The task is to find the pressure for which the mean nearest-neighbour distance of TiHgBi2O6 (P4mm) equals 1.9966 Å, allowing 0.0007 Å. Runs are done with PBE+D3(BJ) in VASP. Possible settings for the runs: 0, 2, 4 and 6 GPa only.

Run 1, at 2 GPa, gives 2.0014 Å.

The result is too high, and pressure usually brings the atoms closer together. Moved to 4 GPa accordingly, which gives 1.9969 Å.

Inside the tolerance, so search finished. Total: two runs.